The question was which of 15 crystals of three elements had a bulk modulus of 137 GPa, within 7 GPa. The bulk modulus was calculated with PET-OMat-S in UPET, one candidate at a time.

Previous calculations supplied the volume per atom of all candidates, which are set out in the following table.

| candidate | structure | volume per atom (Å³) |
|---|---|---|
| NbMo2Ge6 | C222 | 15.8 |
| YMnC | P4/nmm | 15.0 |
| BaCaSi4 | P-3m1 | 23.5 |
| Ni2AuIr | Pmmm | 13.5 |
| GdInN2 | R-3m | 14.3 |
| MoCS | Cmc2_1 | 11.8 |
| Ta2CoW | Heusler | 15.8 |
| ZnIr3N | Pm-3m | 13.6 |
| AgGaS2 | P-4m2 | 22.0 |
| Sc2GaN3 | P-3m1 | 11.0 |
| Ni2RhRu | P3m1 | 12.6 |
| Fe2NiC | Cc | 9.9 |
| Zr3Ti2N5 | Immm | 11.2 |
| ZrPd7As2 | I4/mmm | 16.9 |
| Cu3Pt3Si2 | Pmmm | 13.5 |

The selection was guided by earlier results for crystals of three elements, in which the bulk modulus was mostly lower where the volume per atom was larger.

Starting with YMnC, the calculation gave 103 GPa. As the value was below the target, Ni2RhRu was calculated next, having a smaller volume per atom, 12.6 Å³. It gave 228 GPa. A linear estimate from the last two results placed the target near a volume per atom of 14.3 Å³. The closest remaining candidate was GdInN2, with 14.3 Å³, which gave 139 GPa. This result met the target of 137 GPa within the tolerance, so the crystal sought had been identified after three runs.